Locating a crystal of specified volume per atom among crystals of space group P-4m2

The task is to find, among 10 crystals of space group P-4m2, one with a volume per atom of 20.4 Å³ to within 0.7 Å³. Candidates are calculated one by one with PBE+D4 in CP2K.

The mean atomic mass of each candidate is already known and is listed below.

| candidate | mean atomic mass (u) |
|---|---|
| In4BiSb3 | 129.2 |
| Al2SbP | 51.7 |
| HgZnTe2 | 130.3 |
| Ga2PN | 46.1 |
| B2SbP | 43.6 |
| Ga2AsN | 57.1 |
| Ga2SbP | 73.0 |
| GaAlP2 | 39.7 |
| MgHgS2 | 72.3 |
| In2SbP | 95.6 |

Earlier results for crystals of space group P-4m2 show that those with a higher mean atomic mass mostly have a larger volume per atom. This guides the choice of candidate.

For HgZnTe2, the first candidate, the volume per atom comes out at 31.9 Å³. With the result above the target, MgHgS2 follows, having a mean atomic mass of 72.3 u, which is lower. Its result is 24.4 Å³. A straight line through the last two results puts the target at a mean atomic mass of about 41.4 u. Of the candidates left, GaAlP2 comes nearest (39.7 u), and it gives 20.2 Å³. That result is within the tolerance, and this crystal is therefore the one sought.